Question: at which pressure does KLuS2 (R-3m) reach a lattice parameter a of 3.91 Å, to within 0.01 Å? The answer comes from r2SCAN calculations run in VASP 6.6.1. The available runs cover 0, 0.5, 1 and 2 GPa, and nothing in between or beyond.

The search begins at 0 GPa, with a result of 3.96 Å. The value so far is too high. Since pressure usually shortens the lattice parameters, the next setting to try is 0.5 GPa, which gives 3.94 Å.

A straight line through the last two runs reaches the target at about 1.25 GPa. The nearest available setting is 1 GPa, which gives 3.93 Å. Going by a straight line through the last two runs, the target should be at about 2.00 GPa. Running at the nearest setting, 2 GPa, gives 3.91 Å. This is close enough to the target of 3.91 Å, and the search ends after four runs.